## In search of the right biaxial strain in the (001) plane: the mean nearest-neighbour distance of GaIn2AsP2 (Imm2)

At which biaxial strain in the (001) plane does the mean nearest-neighbour distance of GaIn2AsP2 (Imm2) reach 2.4925 Å, within 0.0010 Å? Calculations with WC in GPAW are used to answer this question. Calculations are available only at the following settings: -0.75, 0, +0.75 and +1.5 %.

At -0.75 %, the starting point, the calculation returns 2.4797 Å.

It is well established that stretching a crystal usually moves its atoms apart. As the current result was too low, the setting 0 % was the sensible next choice, and it returned 2.4861 Å.

A straight line through the previous two results meets the target at approximately +0.75 %. Running at the nearest available setting, +0.75 %, gives 2.4924 Å.

The result falls within the tolerance, which concludes the search.